TiVO3 (R3c): solving for the biaxial strain in the (11-20) plane that yields a given density

We want to find the biaxial strain in the (11-20) plane at which TiVO3 (R3c) has a density of 4.802 g/cm³, give or take 0.009 g/cm³. The runs use PBE in GPAW. The settings available for a run are -2.4, -1.6, -0.8 and 0 %, and nothing in between.

We start at -1.6 % and get 4.762 g/cm³. We know that stretching a crystal usually lowers its density. With the current value too low, the workflow steps to -2.4 % and obtains 4.805 g/cm³. The result of 4.805 g/cm³ at -2.4 % is within tolerance, and the search ends here after two runs.